The aim is a volume per atom of 11.361 Å³ (tolerance 0.010 Å³) for Al2GaN3 (P3m1), to be reached by adjusting the strain along [0001] under uniaxial stress. All runs are carried out with GPAW at the PBE level. Calculations are available only at the settings 0, +1, +2 and +3 %.

The search is begun at 0 %, where 11.208 Å³ is found. Because stretching a crystal usually gives it more volume, a value that is too low indicates on which side the search should continue. Accordingly, +1 % is tried next, and 11.278 Å³ is obtained. On a straight line through the last two results the target lies near +2.2 %. This is approximated by +2 %, which gives 11.355 Å³. With 11.355 Å³ at +2 %, the result lies within the tolerance, and the search ends after three runs.